### Finding the biaxial strain in the (11-20) plane that gives LiNbO3 (R3c) a chosen volume per atom

We want the volume per atom of LiNbO3 (R3c) to come to 10.214 Å³, give or take 0.040 Å³, by changing the biaxial strain in the (11-20) plane. Each run is a calculation with PET-MAD-S 1.6 in UPET. Only the following settings are available for runs: -2.4, -1.2, 0, +1.2 and +2.4 %.

We begin at 0 % and obtain 10.533 Å³. At this stage the value is too high. Physics helps with the next step: stretching a crystal usually gives it more volume. We therefore choose -2.4 %, which gives 10.192 Å³. The value falls within the tolerance, so no further runs are needed. In all, the search took two runs.